Screening of crystals of three elements for a target Young's modulus

We searched 11 crystals of three elements for a crystal whose Young's modulus equals 76 GPa to within 7 GPa, calculating one candidate at a time with AM05 in SIESTA.

Previously calculated values of the mean nearest-neighbour distance for the candidates are summarised below.

```
candidate	structure	mean nearest-neighbour distance (Å)
TaNiSi	half-Heusler	2.43
NaMgSb	P4/nmm	3.01
ZnAl4Cu	I422	2.55
Ga2InSb3	Imm2	2.69
GaAlSb2	R3m	2.67
Ga2CdS4	I-4	2.34
LiAl5S8	F-43m	2.33
MgSn2Bi2	R-3m	3.07
ZnSiN2	P3m1	1.78
Hg3SeS2	Imm2	2.55
CaIn2Te4	I-4	2.86
```

The choice was guided by earlier results for crystals of three elements, in which a larger mean nearest-neighbour distance mostly went with a lower Young's modulus.

A first calculation for TaNiSi yielded a Young's modulus of 217 GPa. The value was above the target. A crystal with a larger mean nearest-neighbour distance, MgSn2Bi2 at 3.07 Å, was calculated next and yielded 49 GPa. The straight line through the previous two results reached the target at a mean nearest-neighbour distance of about 2.97 Å. Among those left, NaMgSb was nearest, at 3.01 Å, and its result was 40 GPa. The rule of thumb failed for NaMgSb, whose result lay further from the target. The mean nearest-neighbour distance alone was therefore not decisive, and the search went on. Since the value fell short of the target, the next candidate had a smaller mean nearest-neighbour distance. This was Ga2InSb3 (2.69 Å), which gave 70 GPa. This value agreed with the target of 76 GPa within the tolerance, and the crystal was taken as the one sought.